Search over 9 crystals that contain ruthenium for a maximum atomic spin moment of 7.02 μB, to within 0.20 μB. Calculations: PBE+U in VASP 6.6.1, one crystal at a time. Table of volumes per atom for the candidates, taken from earlier calculations:

| candidate | volume per atom (Å³) |
|---|---|
| FePtRu2O6 (Cmmm) | 11.6 |
| Li3Co3RuO8 (R-3m) | 9.2 |
| Sr3MnRuO6 (R-3c) | 14.1 |
| Gd4MgRu (F-43m) | 28.1 |
| V2Ru2O7 (Fd-3m) | 10.6 |
| Ca3CrRuO6 (C2/c) | 12.5 |
| Ba4CoRuO8 (Cmmm) | 15.8 |
| Sr3FeRu2O9 (Cmcm) | 12.7 |
| GdRuSn4 (I4/mcm) | 24.6 |

For crystals that contain ruthenium, a larger volume per atom has mostly gone with a larger maximum atomic spin moment in earlier results. This guides the choice here. Run 1: V2Ru2O7, with a maximum atomic spin moment of 2.02 μB. Since the last result is too low, tried Gd4MgRu (a larger volume per atom, 28.1 Å³) and got 7.09 μB. This crystal meets the target of 7.02 μB. Search ended after two runs.